This section describes a search among 15 single layers for an ionisation energy of 5.67 eV, within a tolerance of 0.10 eV. Each candidate was calculated in turn with LDA as implemented in PySCF 2.15.1. We did not relax the structures again. They had already been relaxed with PBEsol.

From earlier calculations, the band gap of each candidate is known. We list these values here.

\begin{tabular}{lr}
\hline
candidate & band gap (eV) \\
\hline
NbReS4 & 1.45 \\
HgGeCl6 & 2.33 \\
Sn2SeS & 0.96 \\
Sn4TeSe3 & 0.58 \\
HgGeBr6 & 1.34 \\
ZnBi2S4 & 1.09 \\
Pb4SeS3 & 1.39 \\
PtSnSe4 & 0.87 \\
LiBiBr4 & 2.50 \\
CdBi2S4 & 0.94 \\
SrBiSe2F & 0.64 \\
Pb4Se3S & 1.13 \\
NbReMo2S8 & 1.24 \\
GeS & 1.23 \\
Ge8Te4Se3S & 0.54 \\
\hline
\end{tabular}

The choice is guided by earlier results for single layers: those with a larger band gap mostly also have a higher ionisation energy. A first calculation for NbReS4 gives 5.89 eV. Too high a value calls for a smaller band gap. The next candidate is HgGeBr6, at 1.34 eV, and it gives 7.00 eV. The rule of thumb fails for HgGeBr6, whose result lies further from the target. The band gap alone does not determine the outcome, so we proceed with further candidates. Since the result is too high, we moved to a smaller band gap and calculated SrBiSe2F (0.64 eV), obtaining 5.67 eV. With this result, the crystal is identified after three runs.